This search runs through 9 crystals of space group Cm that contain sulfur one by one. It stops at a shear modulus of 34.74 GPa, within 0.60 GPa. All calculations use Stillinger-Weber in LAMMPS 22 Jul 2025.

Earlier calculations give the volume per atom of each candidate:

```
candidate	volume per atom (Å³)
Zn2Cd3Te2Se2S	27.2
Cd8Te6SeS	31.9
Hg2SeS	26.6
Zn5HgTe5S	27.6
Cd5HgTe5S	32.3
Zn2Cd2HgSe4S	25.1
Cd4HgS5	24.9
Zn3Cd3Te2Se3S	26.5
Cd5HgSeS5	25.4
```

Among crystals of space group Cm that contain sulfur, a larger volume per atom mostly goes with a lower shear modulus. Earlier results show this. The choice of candidate follows it. First up: Hg2SeS, with a calculated shear modulus of 21.29 GPa. The result is too low. Next is Cd4HgS5, with a smaller volume per atom (24.9 Å³). It gives 37.70 GPa. By a linear estimate, the target lies near a volume per atom of 25.2 Å³. The next candidate is Zn2Cd2HgSe4S (25.1 Å³), the closest left. It gives 29.74 GPa. The search ends without a match. Based on the results so far and the rule that guided the search, the wanted crystal should have a volume per atom between 24.9 Å³ and 25.1 Å³. No untried candidate falls in that range. The closest result was that of Cd4HgS5, at 37.70 GPa.